The question was at which biaxial strain in the (010) plane the minimum direct gap of Ga4GeO8 (C2/m) came to 2.300 eV, within 0.020 eV. This was answered by PBEsol calculations in Quantum ESPRESSO 7.5. Settings available for the runs: -2, -1, 0, +1 and +2 %. Nothing in between could be run.

The series began at +2 %, with a result of 2.072 eV. The result of the first run, made at an end of the range of settings, was too low. That left only the settings on one side. +1 % was tried next and gave 2.187 eV. A linear estimate placed the target at about 0.0 %. The run was made at 0 % instead, as the nearest possible setting, and gave 2.293 eV. That met the target within the tolerance. The search was closed after three runs.